I wanted to know at which biaxial strain in the (001) plane the volume per atom of TaNb3As2P2 (Cm) would come to 16.761 Å³, within 0.040 Å³. This was worked out with PET-OMat-S calculations in UPET 0.3.1. For this question, the available settings were -2, -1, 0, +1 and +2 %, and each run used one of these values.

The search began at 0 %, with a result of 16.960 Å³. At this point the value was too high. From physics, stretching a crystal usually gives it more volume. Following this, −2 % was run next and gave 16.603 Å³. From a straight line through the two most recent runs, the target lay at about −1.1 %. The next run was made at −1 %, the nearest available setting, and gave 16.783 Å³. This was within the tolerance of the target, so the search ended.

For reference, the runs from this section were collected in the following table in the order they were made.

```
strain (%)  volume per atom (Å³)
0                         16.960
−2                        16.603
−1                        16.783
```